Selecting from crystals of space group R3 on the basis of density

One at a time, 11 crystals of space group R3 are calculated with r2SCAN in VASP until one shows a density of 4.97 g/cm³, within 0.10 g/cm³.

Listed below is the mean atomic mass of every candidate, which is known in advance.

```
candidate    mean atomic mass (u)
Ga7As6P                     69.18
Fe3SO6                      29.56
TiNi8Si6Ge                  47.41
Lu2YScO6                    57.98
Al2Cu3S6                    39.72
Sc2TiInO6                   34.86
AlGa2InS6                   47.36
LuAl4In3O12                 40.97
ScMnFeBiO6                  46.07
TaWMoN3                     83.79
Cd3SeS2                     80.05
```

Since earlier results for crystals of space group R3 show a higher mean atomic mass mostly going with a higher density, the candidates are chosen accordingly.

First comes Fe3SO6, with a density of 4.11 g/cm³. Too low a result calls for a higher mean atomic mass, and Sc2TiInO6, with 34.86 u, gives 4.91 g/cm³. Since this is within the tolerance of the target value, this crystal is the one that was looked for, found after two runs.